# Finding the pressure that gives MgZn2O3 (P3m1) a target minimum direct gap

Here we search for the pressure that brings the minimum direct gap of MgZn2O3 (P3m1) to 1.23 eV within 0.01 eV, using PBE in GPAW 26.7.0. Our choice is restricted to 0, 4, 8, 12 and 16 GPa, because these are the only settings at which a run can be done.

Our first calculation is at 16 GPa. It gives 1.42 eV. The first run used a setting at one end of the range, and its value came out too high. That leaves only settings on one side, so the next run uses 8 GPa, which gives 1.34 eV. A linear estimate from the last two runs puts the target near −3.0 GPa. We run at 0 GPa, the closest available setting, and get 1.23 eV. That is within the tolerance, and the search ends here.